Which biaxial strain in the (100) plane brings Sb2Se3 (Pnma) to the target effective hole mass?

At which biaxial strain in the (100) plane does the effective hole mass of Sb2Se3 (Pnma) come to 0.513 mₑ, within 0.005 mₑ? We answer this with PBE+D3(BJ) calculations in VASP. The settings we can compute are limited to 0, +1, +2 and +3 %.

At 0 %, the first run gives 0.418 mₑ. A first run at the outermost setting gave a value that was too low. The only way to go from there is toward the other end, so we tried +1 % next and got 0.442 mₑ.

That moved in the right direction, though not far enough. The next run is at +2 %, further on, and gives 0.470 mₑ. The linear estimate from the last two runs is about +3.5 %. The nearest setting we can use is +3 %, and it gives 0.510 mₑ. This meets the target of 0.513 mₑ within the tolerance, so no further runs are needed.